## Tuning the mean nearest-neighbour distance of TiTaC (P3m1) by thickness of a film with (11-20) faces

Calculations with r2SCAN, run in the unnamed plane-wave code, were set up to find the thickness of a film with (11-20) faces at which the mean nearest-neighbour distance of TiTaC (P3m1) reached 2.0763 Å, give or take 0.0010 Å. Only a fixed set of settings was available for the simulations: 6.1, 7.6, 9.2 and 10.7 Å.

At 10.7 Å, the starting point, the result was 2.0968 Å. Since the first run, at one end of the settings, had landed too high, the remaining candidates all lay on one side of it. The calculation at 7.6 Å followed and returned 2.0757 Å. That was close enough to 2.0763 Å, and the search ended after two runs.